Using r2SCAN+rVV10 in VASP, we search for the biaxial strain in the (111) plane that gives Sr (bcc) a strain normal to the plane of 0.192 %, within 0.030 %. Only the settings -1.5, -0.75, +0.75 and +1.5 % were available for the calculations.

Starting with +0.75 %, we get -0.193 %. The value so far is too low. Since a crystal that is stretched in a plane usually gets thinner across it, the next setting should lie on the side that corrects this, so we try -0.75 %, which gives 0.176 %. That is close enough to the target of 0.192 %, and the search stops after two runs.